Finding the pressure that gives NaMo6Se8 (R-3) a chosen lattice parameter c

Which pressure gives NaMo6Se8 (R-3) a lattice parameter c of 11.68 Å, within 0.01 Å? To find out, we calculate the lattice parameter c with r2SCAN+rVV10 in VASP at several settings. We can carry out runs at 0, 2, 4 and 8 GPa and at no other settings.

At 0 GPa, the starting point, the result is 11.78 Å. So far the value is too high. Physics gives a clear hint here: pressure usually shortens the lattice parameters. Following that hint, we move to 4 GPa and obtain 11.66 Å. The target lies between the results at 0 GPa and 4 GPa, so we try 2 GPa, which lies between them. It gives 11.71 Å. The target of 11.68 Å lies between the results for 2 GPa and 4 GPa, two neighbouring settings, but neither result is within the tolerance. The closer of the two is 4 GPa, with 11.66 Å. A straight line between the two results reaches the target at about 3.2 GPa.

All of these runs are gathered in the table that follows, listed in the order in which they were done.

\begin{tabular}{lr}
\hline
pressure (GPa) & c (Å) \\
\hline
0 & 11.78 \\
4 & 11.66 \\
2 & 11.71 \\
\hline
\end{tabular}